# Searching among crystals of four elements for a given Young's modulus

Calculations with MACE-MPA-0+D3(BJ) in MACE are used to find which of 11 crystals of four elements reaches a Young's modulus of 187 GPa, within 6 GPa. We go through the candidates one by one.

Earlier calculations give the mean nearest-neighbour distance of each candidate. The table below lists these values.

| candidate | structure | mean nearest-neighbour distance (Å) |
|---|---|---|
| CsLaAu4O8 | I-4 | 2.1193 |
| KNaTa2O6 | R3 | 2.0481 |
| ScGaIn2O6 | R3 | 2.0542 |
| ZrTi5N4O6 | Cm | 1.9635 |
| CaMg2Hg3O6 | C2/m | 2.0487 |
| LaSc2GaO6 | R3 | 2.0528 |
| Al6SbAs3P2 | Cm | 2.4104 |
| Be3Cd3Se5S | P3m1 | 2.3224 |
| SrMnSeO6 | P312 | 1.9141 |
| Zn3Cd2HgSe6 | P3m1 | 2.5341 |
| AlGa5SbAs5 | P2 | 2.4713 |

A trend from earlier results guides the choice. Among crystals of four elements, those whose mean nearest-neighbour distance is larger mostly have a Young's modulus that is lower.

First in line is Zn3Cd2HgSe6. The calculated Young's modulus is 43 GPa. The value is below the target. We therefore choose ZrTi5N4O6, which has a smaller mean nearest-neighbour distance of 1.9635 Å, and obtain 188 GPa. That is close enough to 187 GPa, and the search ends with this crystal.